## Setting the maximum atomic spin moment of BaMnSbF (P4/nmm) by adjustment of the pressure

For BaMnSbF (P4/nmm), the aim is a maximum atomic spin moment of 2.95 μB, within 0.03 μB, and the quantity to be varied is the pressure. The calculations were carried out at the PBEsol level in GPAW. Calculations are, however, available only at 0, 1.5, 3 and 4.5 GPa, so the answer must be drawn from these settings alone.

The first run, at 0 GPa, gives 3.31 μB. 3 GPa is taken next, because the first run, made at the outermost setting, returned a value that was too high and so left only one direction open. The value at 3 GPa is 3.02 μB. The last step went in the right direction but not far enough, so the next run is at 4.5 GPa, further on. It gives 2.85 μB. Thus no available setting reproduces the target of 2.95 μB to within the tolerance. It lies between the values obtained for the adjacent settings 3 GPa and 4.5 GPa. The closer is 3 GPa, with 3.02 μB, and interpolating in a straight line between the two gives about 3.6 GPa.

The calculations just described are summarised, run by run and in the order performed, in the following table.

| pressure (GPa) | max. spin moment of an atom (μB) |
|---|---|
| 0 | 3.31 |
| 3 | 3.02 |
| 4.5 | 2.85 |